Determination of the biaxial strain in the (0001) plane at which AlGa3O6 (R3) reaches a specified effective hole mass

At which biaxial strain in the (0001) plane does the effective hole mass of AlGa3O6 (R3) come to 1.679 mₑ, to within 0.010 mₑ? Calculations with r2SCAN+D3(BJ) in VASP are used to answer this. All structures used here were previously relaxed with PBE. Calculations are available only at the following settings: -1.5, 0, +1.5 and +3 %.

The first run, at 0 %, gives 1.496 mₑ. Being too low, this value calls for a second run, since the direction cannot be inferred from one point. At +3 % the result is 1.678 mₑ. This lies within the tolerance around the target of 1.679 mₑ, and the search ends after two runs.